**The strain along [0001] under uniaxial stress that gives ZnHg4Se5 (R3m) a chosen uniaxial stress**

This entry records a search for the strain along [0001] under uniaxial stress at which ZnHg4Se5 (R3m) attains a uniaxial stress of 1.22 GPa to within 0.10 GPa, using Stillinger-Weber in LAMMPS 22 Jul 2025. Calculations for this entry are available only at -2, -1, +1 and +2 %.

At −1 %, the starting point, the calculation yields −0.61 GPa. The value so far is too low, and since more stretching needs more tensile stress, the next setting to try is +1 %, which gives 0.61 GPa.

By a linear estimate from the last two runs, the target should lie near +2.0 %. Using the closest available setting, +2 %, gives 1.22 GPa. The value is close enough to the target of 1.22 GPa, which ends the search after three runs.